Among 14 crystals that contain cadmium, one with a band gap of 0.59 eV, within 0.07 eV, was sought. Each candidate was calculated in turn with PBEsol in GPAW. Each candidate's mean nearest-neighbour distance, known from previous calculations, is shown in the table below.

\begin{tabular}{lr}
\hline
candidate & mean nearest-neighbour distance (Å) \\
\hline
Mg3Cd4Te6Se (Cm) & 2.74 \\
Zn3CdTe2Se2 (Cmm2) & 2.53 \\
Li2CdAg (F-43m) & 2.80 \\
Zn2Cd2Te2SeS (P3m1) & 2.49 \\
Zn3CdSe4 (Amm2) & 2.45 \\
MnIn2CdCl6 (R3) & 2.61 \\
Sr3CdSiGe4 (Cm) & 2.77 \\
MgZnCd2Se4 (P3m1) & 2.54 \\
CaGa2CdPd (P4/nmm) & 2.68 \\
Cd4Se3S (P3m1) & 2.59 \\
Cd2Pb3Te5 (C2/m) & 3.06 \\
Mg2CdCu (Heusler) & 2.84 \\
LaCd2SbO6 (R-3) & 2.08 \\
Cs4CdNi3F12 (R-3m) & 2.23 \\
\hline
\end{tabular}

For crystals that contain cadmium, a larger mean nearest-neighbour distance had mostly gone with a smaller band gap in earlier results, and this was used to decide which candidate to try. The search began with LaCd2SbO6, which gave 1.91 eV. This was too high, so a crystal with a larger mean nearest-neighbour distance came next: Cd4Se3S, whose mean nearest-neighbour distance was 2.59 Å. It gave 0.58 eV. This was the crystal that was sought, and the search stopped after two runs.